Matching a target minimum direct gap within crystals that contain sodium

Which of 10 crystals that contain sodium has a minimum direct gap of 7.794 eV, within 0.300 eV? We calculate the minimum direct gap one candidate at a time with G0W0@PBE in ABINIT. Before these calculations, PBE relaxes all crystal structures.

For every candidate, the mean atomic mass is known in advance. The table lists it.

| candidate | structure | mean atomic mass (u) |
|---|---|---|
| CsNaTe | P4/nmm | 94 |
| NaI | rock salt | 75 |
| Na2Se | antifluorite | 42 |
| CsNaHI | P4mm | 71 |
| NaF | rock salt | 21 |
| NaBr | rock salt | 51 |
| Na3I2Br | P-3m1 | 67 |
| Cs2Na2PBr | P4mm | 70 |
| NaLaPI | P4/mmm | 80 |
| Na3BrCl2 | P-6m2 | 37 |

The choice follows a trend from earlier results for crystals that contain sodium: where the mean atomic mass is higher, the minimum direct gap is mostly smaller.

For CsNaTe, the first candidate, we get 3.237 eV.

We are below the target and move to a lower mean atomic mass: NaBr, at 51 u, yields 6.428 eV.

A linear estimate from the last two results suggests a mean atomic mass of roughly 33 u. The closest remaining candidate is Na3BrCl2, with 37 u, whose calculation yielded 6.467 eV.

Too low. We therefore turn to NaF, whose mean atomic mass is lower at 21 u, and obtain 10.414 eV.

With four runs complete, we find no crystal that meets the goal of 7.794 eV. The data and the guiding rule call for a mean atomic mass from 21 u to 37 u, and no untried candidate lies in that window. The closest we get is 6.467 eV, for Na3BrCl2.